This page records a search for the strain along [010] under uniaxial stress that brings the transverse strain of Al2GaInN4 (Cm) to 0.279 % (tolerance 0.060 %), using PBEsol in VASP 6.6.1. I have -2.4, -1.2, +1.2 and +2.4 % to choose from when setting up runs, and nothing in between.

I began with -2.4 % and got 0.612 %. The result so far is too high. Since a crystal that is stretched in one direction usually shrinks across it, I moved to +1.2 %, which gives -0.315 %. By a straight line through the two latest results the target lies at about -1.1 %. At -1.2 %, the closest available, I get 0.310 %. That is within the tolerance, so the search ends here.

All runs mentioned so far, in the order I made them:

| strain (%) | transverse strain (%) |
|---|---|
| -2.4 | 0.612 |
| 1.2 | -0.315 |
| -1.2 | 0.310 |